### The share of Al replaced by In at which AlSb (zinc blende) reaches a given Debye temperature

The question here is what share of Al replaced by In brings the Debye temperature of AlSb (zinc blende) to 253 K, within 4 K. Runs with PET-OMAD-S in UPET are used to find it. Calculations exist at 0, 25, 50, 75 and 100 %. Settings in between were not run.

Starting at 75 %, the calculation gives 208 K.

Too low so far. A second point is needed to find the direction, and the run at 25 % gives 253 K. The result is within the tolerance, so the search stops here.